The question is at which share of Ga replaced by Al the volume per atom of GaSb (zinc blende) reaches 29.150 Å³, within 0.030 Å³. Calculations with PBEsol in VASP 6.6.1 answer it. Calculations are available only at 0, 25, 50 and 75 %, so the answer must be chosen from these settings.

The search begins at 50 % with a value of 28.952 Å³.

The value is below the target. As a single point gives no direction, the next run is at 25 %, which yields 28.731 Å³.

A straight line through the last two runs reaches the target near 72 %. The nearest available setting, 75 %, gives 29.154 Å³.

The target of 29.150 Å³ is thereby reached within the tolerance, after three runs in total.